### Setting the share of Hf replaced by Si for a target density in HfO2 (rutile)

For HfO2 (rutile), the goal is a density of 8.406 g/cm³, with a tolerance of 0.300 g/cm³. The setting to vary is the share of Hf replaced by Si, and each run is an r2SCAN calculation in the unnamed plane-wave code. The available runs cover 0, 25, 50, 75 and 100 % and nothing in between.

The first run, at 50 %, gives 7.351 g/cm³. That is too low, and a single run does not show which way to go, so a second run follows at 100 %. It gives 4.269 g/cm³. A linear estimate based on the last two runs lands at about 33 %, so the next run uses 25 %, the nearest available setting. It gives 8.469 g/cm³. With the target reached within the tolerance, no further runs are needed. In total the search took three runs.